### Search among crystals of three elements for a target longitudinal speed of sound

This search looks among 10 crystals of three elements for a longitudinal speed of sound of 4.390 km/s, within 0.100 km/s, calculating one candidate at a time with r2SCAN in the unnamed plane-wave code.

The table lists the mean atomic mass of each candidate, which is already known.

```
candidate  structure  mean atomic mass (u)
TiCo2Si2      I4/mmm                 44.38
NiPdSn2        P-3m1                100.63
AlCuAg2         P3m1                 76.57
Li2NiO2         Immm                 20.91
AlCuO2      P6_3/mmc                 30.63
TaNbN         P4/nmm                 95.95
BaSrO2         P-3m1                 64.24
Ga2AsP         P-4m2                 61.34
Hf3AlC2     P6_3/mmc                 97.75
NaAuO           Cmme                 78.65
```

Among crystals of three elements, a higher mean atomic mass has mostly gone with a lower longitudinal speed of sound in earlier results. The search uses this as a guide.

The first candidate is NaAuO, with a longitudinal speed of sound of 2.841 km/s.

Too low. Next comes TiCo2Si2, whose mean atomic mass is lower at 44.38 u, and it gives 7.538 km/s.

Drawing a straight line through the last two results points to a mean atomic mass of about 67.35 u. BaSrO2, with 64.24 u, is nearest among those left and gives 4.809 km/s.

Too high. Next comes AlCuAg2, whose mean atomic mass is higher at 76.57 u, and it gives 4.411 km/s.

Here the result falls within the tolerance, identifying this crystal as the one looked for.